I looked for the biaxial strain in the plane normal to [001] at which GaP (zinc blende) has a minimum direct gap of 1.57 eV, allowing 0.03 eV either way, and used PBEsol in the unnamed plane-wave code for every run. The available settings are -3, -2.5, -2, -1.5, -1, -0.5, 0, +0.5, +1, +1.5, +2 and +2.5 %. No runs are possible between or beyond these values.

The search began at +0.5 %, with a result of 1.72 eV. The result lies above the target, but one run says nothing about the direction, so I added a run at −2 %. That gave 1.90 eV. The last two runs put the target at about +2.58 % on a straight line. At +2.5 %, the nearest available setting, I got 1.40 eV. Drawing a straight line through the last two results, I expected the target near +0.97 %. The closest setting I could use was +1 %, which gave 1.64 eV. Following a straight line through the last two runs leads to about +1.44 %. The nearest available setting, +1.5 %, gave 1.56 eV. Since this lies within the tolerance, no further runs were needed. The search took five runs in total.